We look among 16 crystals that contain gallium for one with a maximum zone-centre phonon frequency without LO shift of 218.2 cm⁻¹, within 20.0 cm⁻¹. The maximum zone-centre phonon frequency without LO shift is calculated for one candidate at a time, with PBEsol in VASP 6.6.1. Known values of bulk modulus from earlier calculations:

| candidate | structure | bulk modulus (GPa) |
|---|---|---|
| Ga3AsP2 | I-4m2 | 80 |
| Ga2InBi2As | I-4m2 | 45 |
| GaAl3N4 | Pm | 199 |
| MnGaNi2 | Heusler | 181 |
| YGa2InO6 | R3 | 177 |
| AlGa3P4 | P3m1 | 85 |
| YAl2GaN4 | Pm | 164 |
| AlGaInSb3 | Imm2 | 49 |
| Sc2Al2GaN5 | R-3m | 231 |
| GaAlN2 | Pmn2_1 | 196 |
| SrGa2 | P6/mmm | 47 |
| YGaO3 | P3m1 | 98 |
| Sc2Ga2InN5 | C2/m | 201 |
| AlGaIn4As6 | P3m1 | 59 |
| Ga2TeS | R-3m | 65 |
| Al2GaAs2N | I-4m2 | 94 |

This trend holds for crystals that contain gallium in earlier results: a higher bulk modulus mostly means a higher maximum zone-centre phonon frequency without LO shift. It guides the next choice.

1. For GaAl3N4, the first candidate, the maximum zone-centre phonon frequency without LO shift is 727.0 cm⁻¹.
2. This is too high, so a crystal with a lower bulk modulus is next: Ga2InBi2As, with 45 GPa. It gives 212.9 cm⁻¹.

It meets the target within the tolerance. The search ends after two runs.